Search among crystals that contain yttrium by band gap

Which of 12 crystals that contain yttrium has a band gap of 2.87 eV, within 0.20 eV? The band gap is calculated for one candidate at a time with LDA in VASP. All calculations use structures relaxed beforehand with PBE. Below, each candidate appears with its known mean atomic mass.

```
candidate           mean atomic mass (u)
YScIn2N4 (Pmm2)                     52.4
YO (rock salt)                      52.5
BaCaYBiO6 (F-43m)                   57.1
YNiCu (Imma)                        70.4
LaY3Al4O12 (Im-3m)                  35.3
YAl2P (P6_222)                      43.5
YTaO4 (P2/c)                        55.6
BaCaYNbO6 (F-43m)                   45.5
Y2O3 (P-3m1)                        45.2
YAl3O6 (C2/m)                       26.6
Y4MgScRh2 (R-3m)                    78.8
Y2SiGeO7 (Cm)                       35.5
```

Earlier results for crystals that contain yttrium show that those with a higher mean atomic mass mostly have a smaller band gap. This guides the choice of candidates. A first calculation, for YNiCu, yields a band gap of 0.00 eV. For BaCaYNbO6, chosen for its lower mean atomic mass of 45.5 u after a result that was too low, the calculation gives 2.85 eV. With this crystal found, the search is complete after two runs.